# Tuning the density of ZrCu (Cm) by biaxial strain in the (010) plane

For ZrCu (Cm) I looked for the biaxial strain in the (010) plane that gives a density of 7.77 g/cm³, accepting a deviation of up to 0.01 g/cm³. The calculations were done with PBEsol in VASP. Runs are available only at -2, -1, 0, +1 and +2 %.

The first run, at 0 %, gives 7.61 g/cm³. The value so far is too low. Since stretching a crystal usually lowers its density, I moved to -2 %, which gave 7.77 g/cm³. This is close enough to the target of 7.77 g/cm³, and the search ends after two runs.